### Search over strain along [100] under uniaxial stress for a target transverse strain of FeNiB2 (Amm2)

For FeNiB2 (Amm2), the question is which strain along [100] under uniaxial stress gives a transverse strain of 0.55 % within 0.05 %. Each run is a PBE calculation in VASP 6.6.1. Calculations are available only at -1.5, -0.75, +0.75 and +1.5 %.

A first calculation at +1.5 % yields -0.52 %. The value so far is too low. Since a crystal that is stretched in one direction usually shrinks across it, the next run uses +0.75 %, which gives -0.26 %.

Drawing a straight line through the last two runs puts the target near -1.59 %. The closest available setting is -1.5 %, which gives 0.52 %. The result lies within the tolerance, and the search stops here.